Which number of layers brings the minimum direct gap of HfS2 (CdI2 type) to 3.11 eV, give or take 0.02 eV? The answer comes from GLLB-SC calculations in GPAW. All structures were first relaxed with PBE+D3(BJ), and these relaxed structures were used here. Results are available for 1, 2, 3 and 5 layers, and nowhere in between.

The first run, at 1 layer, gives 3.27 eV. A first run at the edge of the range gave a value that was too high. Because settings remain on one side only, 3 layers is tried next. It gives 3.00 eV. With the target somewhere between 1 layer and 3 layers, the next choice is 2 layers, which gives 3.11 eV. That result is close enough to 3.11 eV, and the search stops after three runs.